### Share of Cl replaced by I as a control of the longitudinal speed of sound in KCl (rock salt)

This section locates, by PBEsol calculations in VASP, the share of Cl replaced by I for which the longitudinal speed of sound of KCl (rock salt) equals 2.96 km/s within 0.07 km/s. Calculations are available only at 0, 25, 50, 75 and 100 %.

The first run, at 100 %, gives 2.52 km/s. Because the first run, at the end of the range, produced a value below the target, the search continued on the only side left. The run at 50 % gave 3.00 km/s.

With this, the search for 2.96 km/s is complete after two runs. Exactly 2.96 km/s would follow at about 54.2 %, by interpolation between the runs.